Tuning the uniaxial stress of BaSrTi2O6 (Fm-3m) through the strain along [110] under uniaxial stress

Our question concerns BaSrTi2O6 (Fm-3m): what strain along [110] under uniaxial stress brings its uniaxial stress to -2.918 GPa, give or take 0.300 GPa? To find out, we run PBE calculations in Quantum ESPRESSO 7.5. Keep in mind that runs are available only at -1, -0.5, +0.5 and +1 %, so the answer has to be one of these values.

Our first run is at +1 %, and it comes out at 2.644 GPa. Our current result is too high, and we know that more stretching needs more tensile stress. This tells us which side of the range to search, and the next run, with -0.5 %, gives -1.359 GPa. If we draw a straight line through the two most recent results, it meets the target near -1.08 %. We therefore run at -1 %, the closest setting we can use, and get -2.770 GPa. This meets the target of -2.918 GPa within the tolerance, and the search is complete.

The runs discussed so far are summarised below, in the sequence in which they were performed.

| strain (%) | uniaxial stress (GPa) |
|---|---|
| 1 | 2.644 |
| -0.5 | -1.359 |
| -1 | -2.770 |